Data for GaSe (single layer): mean nearest-neighbour distance against strain along the line at right angles to a shortest lattice vector under uniaxial stress

At which strain along the line at right angles to a shortest lattice vector under uniaxial stress does the mean nearest-neighbour distance of GaSe (single layer) reach 2.4666 Å, within 0.0009 Å? This is determined by calculations with PBE in the unnamed plane-wave code. No settings other than -3, -1.5, 0, +1.5 and +3 % were considered in the calculations.

The first run, at 0 %, gives 2.4816 Å. The next run used -3 %, which gave 2.4670 Å. This setting was chosen on the side indicated by physics, since stretching a crystal usually moves its atoms apart and the preceding value was too high. The target 2.4666 Å is thereby reached within the tolerance, and no further runs were made.